At which pressure does the change in volume per atom of AlRh (CsCl type) reach -2.38 %, within 0.20 %? Calculations with PBE in CP2K answer this. Calculations are available only at 2.5, 5, 7.5 and 10 GPa.

A first calculation at 7.5 GPa yields -3.54 %. The value is below the target. The direction is not yet known, so a second run follows at 2.5 GPa. The result is -1.26 %. The last two runs define a straight line. It meets the target at about 5.0 GPa. The next run is at 5 GPa, the nearest setting. The result is -2.43 %. The result lies within the tolerance. No further runs were needed.